Goal: an effective hole mass of 1.7 mₑ ± 0.1 mₑ among 10 crystals that contain sodium. Candidates are calculated one by one (PBEsol, VASP 6.6.1).

Minimum direct gap for each candidate, from earlier calculations:

```
candidate,minimum direct gap (eV)
NaLuC4 (Cm),2.87
NaBiSeS (I4_1md),0.78
NaHf2SbO6 (I-42m),1.83
NaInICl (P4/mmm),0.81
BaNa3LuSe4 (P-43m),2.45
NaH2N (Fddd),1.88
NaNbS2 (P6_3/mmc),1.41
NaBrO3 (P2_13),4.45
NaSrSb (P-62m),0.94
NaAlTe2 (I-42d),2.13
```

In earlier results for crystals that contain sodium, minimum direct gaps and effective hole masses mostly rise together, a larger minimum direct gap going with a larger effective hole mass. This guides the choice.

The first run, for NaH2N, gives 2.2 mₑ. Too high. Next is NaNbS2, whose minimum direct gap is smaller (1.41 eV). Result: 0.6 mₑ. Linear estimate from the last two results: minimum direct gap about 1.73 eV. Closest remaining: NaHf2SbO6 at 1.83 eV, result 1.7 mₑ. So this crystal is the one sought.